The task is to find, among 13 crystals that contain silver, one with a formation energy of −1.54 eV/atom, give or take 0.06 eV/atom. Each candidate is calculated in turn with MACE-MPA-0+D3(BJ) in MACE. The following table lists the known mean atomic mass of each candidate:

| candidate | structure | mean atomic mass (u) |
|---|---|---|
| Ag2HgSiTe3S | Cm | 107.4 |
| NaAg3C2O6 | P-3m1 | 38.9 |
| Ag2ICl | P4mm | 94.5 |
| CuAgSe | Cmcm | 83.5 |
| ZnAg2SiO4 | Pc | 46.7 |
| InAgTeS | P1 | 95.6 |
| CsAgO | Cmcm | 85.6 |
| NbAgS3 | R3c | 59.4 |
| LiNb2AgO6 | R3 | 39.7 |
| AgBiPI | R3m | 118.7 |
| Zn2Ag4Si2S7O | P1 | 53.7 |
| Li2AgCl3 | Immm | 38.0 |
| AgAsBr4 | C2/m | 83.7 |

Among crystals that contain silver, a higher mean atomic mass usually goes with a higher formation energy. The search uses this as a guide.

First up is NbAgS3, with a result of −0.56 eV/atom.

This is above the target. A candidate with a lower mean atomic mass should help, and Li2AgCl3 has one, at 38.0 u. Its result is −1.53 eV/atom.

That makes this crystal the answer. It took two runs to find it.